The question addressed was at which share of S replaced by Se the refractive index of NbCu3S4 (P-43m) attains 2.52, within 0.01. It was answered by PBE calculations performed with the unnamed code. Only the settings 0, 25, 50, 75 and 100 % can be used for the runs.

A first calculation was made at 50 %, yielding 2.62. With the value above the target and only one run available, a second point was required. At 100 %, 2.71 was obtained.

The value moved away from the target with the last step. A run at 25 %, on the opposite side, gave 2.57. Although the change was in the right direction, it was insufficient. A run at 0 %, further on, yielded 2.52. The tolerance is met, and the search is concluded with four runs in total.